Goal: a formation energy of -0.090 eV/atom, with a tolerance of 0.020 eV/atom. Candidates: 8 crystals that contain germanium. Method: PBEsol in GPAW, one crystal per run. The volume per atom of every candidate is known from earlier calculations and listed below.

| candidate | structure | volume per atom (Å³) |
|---|---|---|
| GeSn3Pb4 | P-43m | 36.1 |
| Pt6SiGe2 | P-62m | 14.9 |
| TiGe2 | I4/mmm | 15.7 |
| TiTa2VGe4 | P2/m | 16.9 |
| Cu2GePbSe4 | I-4 | 24.8 |
| ZnCu2GeTe4 | I-4 | 26.5 |
| ZrSi5Ge6 | C2 | 22.7 |
| NiSiGe | half-Heusler | 14.2 |

For crystals that contain germanium, a larger volume per atom has mostly come with a higher formation energy in earlier results, and the choice uses this.

A first run on ZrSi5Ge6 returns a formation energy of 0.181 eV/atom. To bring the value down, the next candidate has a smaller volume per atom: NiSiGe (14.2 Å³). It returns -0.304 eV/atom. A straight line through the last two results puts the target at a volume per atom of about 18.0 Å³. Closest among those left is TiTa2VGe4 (16.9 Å³), which gives -0.103 eV/atom. The search ends here, after three runs. This crystal is the one sought.